Here 9 films that contain hafnium are screened for an ionisation energy of 5.932 eV, with a tolerance of 0.200 eV, by calculating one candidate after the other with r2SCAN in VASP. These calculations start from structures that had already been relaxed with PBE.

Earlier calculations already give the band gap for every candidate, as listed here:

```
candidate,crystal structure,film,band gap (eV)
HfSn3O8(010),Cmmm,10.3 Å,1.6
HfSiO4(110),I4_1/amd,4.7 Å,4.4
HfGeTe4(110),Cmc2_1,7.7 Å,0.6
HfSnO4(100),P-42_1m,9.7 Å,2.9
CaHfTeO2(100),I4mm,7.6 Å,1.4
HfTiC2(10-10),R-3m,3.7 Å,0.6
Hf2SeO3(100),–,"10 Å, Se at the surface",1.2
SrHfO3(100),I4/mcm,5.8 Å,4.1
HfO2(100),Pca2_1,7.9 Å,4.5
```

Among films that contain hafnium, earlier results indicate that a larger band gap usually goes with a higher ionisation energy. That trend is used to guide the search.

HfSn3O8(010) was calculated first and gives an ionisation energy of 7.474 eV.

The result is too high, so a crystal whose band gap is smaller comes next. That is HfGeTe4(110) (0.6 eV), which gives 4.938 eV.

A linear estimate from the last two results points to a band gap of roughly 1.0 eV. The nearest remaining crystal is Hf2SeO3(100) (1.2 eV), and its result is 5.999 eV.

That matches the target of 5.932 eV, and the search ends after three runs.